Search over pressure for a set minimum optical phonon frequency of NbGa3 (I4/mmm)

Goal for NbGa3 (I4/mmm): find the pressure that gives a minimum optical phonon frequency of 100.0 cm⁻¹, to within 1.0 cm⁻¹. Runs are done in the unnamed plane-wave code at the PBEsol level. Calculations are limited to 0, 5, 10 and 15 GPa.

Beginning with 0 GPa, the value comes out at 89.0 cm⁻¹. First run used the outermost setting, and the value was too low. That leaves settings on one side only. Next: 10 GPa, which gives 102.8 cm⁻¹.

Since the target falls between 0 GPa and 10 GPa, the next run is at 5 GPa, between them: 96.5 cm⁻¹. Neither 5 GPa nor 10 GPa comes within the tolerance, though 100.0 cm⁻¹ lies between their results and no setting lies between them. Nearest: 10 GPa, with 102.8 cm⁻¹. Drawing a straight line between the results gives about 7.8 GPa.